**Selecting among crystals of four elements by their maximum zone-centre phonon frequencies without LO shift**

This search targets a maximum zone-centre phonon frequency without LO shift of 469 cm⁻¹ (within 20 cm⁻¹) among 16 crystals of four elements. I calculate candidates one by one with MACE-MPA-0+D3(BJ) in MACE.

The mean atomic mass is already known for every candidate and is listed below.

| candidate | structure | mean atomic mass (u) |
|---|---|---|
| Hf2SiPbO8 | I-4m2 | 60.02 |
| ScTiTaO6 | P4_2nm | 41.09 |
| Ga2In2SbAs3 | Pm | 89.45 |
| Li2HgSiTe4 | I-42m | 94.12 |
| TaPb2BiO6 | C2/m | 90.03 |
| CuBiAsCl | R3m | 95.72 |
| Ga4CdSb4S | R3m | 91.04 |
| YScIn2N4 | C2/m | 52.44 |
| Al2Ga2Sb3P | Pm | 73.71 |
| YAgSeO | I4_1md | 72.94 |
| ZrHfTi2S8 | Pmm2 | 51.83 |
| SrY2TiO6 | R32 | 40.93 |
| W2TeSe2S | Cm | 114.21 |
| Cu2HgSiSe4 | I-4 | 83.96 |
| Sr2ZrSnO6 | Amm2 | 48.12 |
| Al2Ga2InSb5 | R3m | 91.70 |

Since earlier results for crystals of four elements mostly pair a higher mean atomic mass with a lower maximum zone-centre phonon frequency without LO shift, I use the mean atomic mass to pick which candidate to try.

For the first candidate, ScTiTaO6, the calculation gives 828 cm⁻¹. The result exceeds the target. I therefore choose Al2Ga2Sb3P, whose mean atomic mass is higher at 73.71 u, and obtain 408 cm⁻¹. Following a straight line through the last two results, the target should lie near a mean atomic mass of 68.97 u. The closest remaining candidate, YAgSeO at 72.94 u, gives 477 cm⁻¹. I therefore take this crystal as the one I was looking for, since its result meets the target within the tolerance. In total I made three runs.